Target density within a set of crystals of space group P-6

The task is to find, among 13 crystals of space group P-6, one with a density of 11.82 g/cm³ within 0.40 g/cm³. The density is calculated with PBE in VASP, candidate by candidate.

For guidance, the table gives the mean atomic mass of every candidate, already known.

| candidate | mean atomic mass (u) |
|---|---|
| Al2Ru3W3Si | 104.1 |
| GaNi6SnP | 63.5 |
| Pd6SiGeSn | 95.3 |
| TiTa2N3 | 75.3 |
| Ni6SiGeSn | 63.5 |
| TaNbVN3 | 61.1 |
| La3YCl12 | 58.2 |
| Ta2WN3 | 98.0 |
| Y2Ni12As7 | 67.0 |
| Ge3Sn3P5N3 | 55.1 |
| WMoN2 | 77.0 |
| Pt6SiGeSn | 154.4 |
| V3In3N8 | 43.5 |

For crystals of space group P-6, earlier results link a higher mean atomic mass mostly to a higher density. The next candidate is chosen accordingly.

1. We start with Ni6SiGeSn. Its density comes out as 8.19 g/cm³.
2. Too low. We move to a higher mean atomic mass and take Pd6SiGeSn (95.3 u), which gives 9.96 g/cm³.
3. The result is below the target, so the next candidate has a higher mean atomic mass. Al2Ru3W3Si, at 104.1 u, gives 11.64 g/cm³.

With the target, 11.82 g/cm³, met, this is the crystal sought. The search ends after three runs.